# Finding a crystal with a given density among crystals that contain selenium

The aim was to find, among 10 crystals that contain selenium, a crystal with a density of 3.804 g/cm³ within 0.070 g/cm³. Calculations used r2SCAN in the unnamed code, one candidate after another.

The table gives the mean atomic mass, known beforehand for all candidates.

| candidate | mean atomic mass (u) |
|---|---|
| AgBSe2 (I-42d) | 69.16 |
| ZnGaAuSe3 (Cm) | 94.83 |
| Ca3SnSe4 (Pmmm) | 69.35 |
| Zn3CdTe2Se2 (Fmm2) | 90.21 |
| KLaHf2Se6 (P4/mmm) | 100.88 |
| Sn2SeS (R-3m) | 87.11 |
| CaSe (rock salt) | 59.52 |
| MgGa2Te3Se (P1) | 89.36 |
| Sn4TeSe2S5 (Cm) | 76.72 |
| SrCuSeF (P4/nmm) | 62.28 |

We guided the choice by a trend seen in earlier results for crystals that contain selenium. Those with a higher mean atomic mass mostly show a higher density.

For Sn4TeSe2S5, the first candidate, the density is 4.905 g/cm³. The value is too high. The next candidate, CaSe, has a lower mean atomic mass of 59.52 u and gives 3.784 g/cm³. This crystal meets the target of 3.804 g/cm³, and the search ends.